**Locating, among crystals of three elements, a crystal of given band gap**

Which of 9 crystals of three elements reaches a band gap of 1.6 eV, within 0.1 eV? To answer this, I computed the band gap of one candidate at a time with BLYP in Quantum ESPRESSO. The structures used here had been relaxed with PBEsol in advance.

The following table lists the mean atomic mass, already known for every candidate.

```
candidate	structure	mean atomic mass (u)
V2Pb3O8	C2	65.5
Si3Ge3N8	R3	29.6
SrAlSn	P-6m2	77.8
ZnCdTe2	P3m1	108.2
NaBiF6	R-3	43.2
MgZn3Te4	P-43m	91.4
HfTiN2	P4/mmm	63.6
ZnIn2S4	P-42m	60.5
La2Co2I	P-6m2	104.5
```

Earlier results for crystals of three elements show that those with a higher mean atomic mass mostly have a smaller band gap. I used this trend to guide the choice of candidates.

1. I began with HfTiN2 and found a band gap of 0.0 eV.
2. This is too low, so I turned to a crystal with a lower mean atomic mass: NaBiF6, whose mean atomic mass is 43.2 u. It gave 3.1 eV.
3. Drawing a straight line through the two most recent points, I expect the target at a mean atomic mass of roughly 53.1 u. I therefore calculated ZnIn2S4, whose mean atomic mass of 60.5 u is the closest left, and obtained 1.5 eV.

The crystal thus meets the criterion, and the search was complete after three runs.